Candidates are calculated one after another until one has an electron affinity of 4.57 eV, within 0.10 eV. The pool holds 12 films with (010) faces. The method is r2SCAN in VASP. Relaxation of the structures was done separately, with PBEsol. Earlier calculations provide the band gap for all candidates. The table gives them.

```json
[
  {"candidate": "Sr2Ca2H7Br(010)", "crystal structure": "–", "film": "14 Å, Br at the surface", "band gap (eV)": 3.59},
  {"candidate": "CsPbI3(010)", "crystal structure": "Pnma", "film": "4.8 Å", "band gap (eV)": 3.51},
  {"candidate": "IrSbTe(010)", "crystal structure": "Pca2_1", "film": "12.8 Å", "band gap (eV)": 0.55},
  {"candidate": "CdHg2Te2Se(010)", "crystal structure": "–", "film": "14 Å, Se at the surface", "band gap (eV)": 0.65},
  {"candidate": "Al2AsP(010)", "crystal structure": "Pmc2_1", "film": "13.6 Å", "band gap (eV)": 1.65},
  {"candidate": "Y2AlGaN4(010)", "crystal structure": "Cm", "film": "7.0 Å", "band gap (eV)": 1.93},
  {"candidate": "AlIn2Sb2As(010)", "crystal structure": "Imm2", "film": "13.3 Å", "band gap (eV)": 0.88},
  {"candidate": "Sn2Sb2Te4Se(010)", "crystal structure": "Cm", "film": "12.2 Å", "band gap (eV)": 0.39},
  {"candidate": "CdGeN2(010)", "crystal structure": "–", "film": "14 Å, Cd at the surface", "band gap (eV)": 1.37},
  {"candidate": "ZrO2(010)", "crystal structure": "Pnma", "film": "6.0 Å", "band gap (eV)": 5.51},
  {"candidate": "Sb4Te3Se3(010)", "crystal structure": "C2/m", "film": "4.1 Å", "band gap (eV)": 1.61},
  {"candidate": "Rb4PdPtC4(010)", "crystal structure": "C2/m", "film": "5.3 Å", "band gap (eV)": 0.87}
]
```

Among films with (010) faces, a larger band gap mostly goes with a smaller electron affinity. This rule comes from earlier results. It is used to pick the next candidate. Candidate one is Sb4Te3Se3(010). The calculated value is 3.64 eV. A result that is too low calls for a smaller band gap. The candidate IrSbTe(010) has 0.55 eV. It yields 4.51 eV. The crystal matches the target within the tolerance. No further candidates are needed.